Calculations with MACE-MPA-0, run in MACE, are used to find the pressure at which Ga2In2Te3Se (Fmm2) has a lattice parameter b of 11.53 Å to within 0.05 Å. Calculations are restricted to 0, 1.5, 3, 4.5 and 6 GPa, with no values in between.

The first run, at 0 GPa, gives 12.02 Å. 3 GPa is chosen next because the value is too high and pressure usually shortens the lattice parameters. It gives 11.50 Å. That is close enough to 11.53 Å, and the search finishes here.